The question for BaGe3SnO9 (P-6c2) is this: at which pressure does its effective hole mass come to 3.726 mₑ, within 0.060 mₑ? Calculations with WC in SIESTA will tell us. Before these calculations were made, the crystal structures had been relaxed with a different method, PBEsol. Here the choice is limited: a run can be performed at 0, 4, 8 and 16 GPa, and at no other setting.

The search opens with a run at 0 GPa, which gives 4.044 mₑ. The first run was made at one end of the range of settings, and its value came out too high. Only settings on one side of it are left to try, so we turn next to 8 GPa, which gives 3.443 mₑ. If we draw a straight line through the last two results, it meets the target at roughly 4.2 GPa. We therefore run at 4 GPa, the closest setting available, and obtain 3.687 mₑ. That falls within the tolerance, so no further runs are needed, and the search is complete after three runs.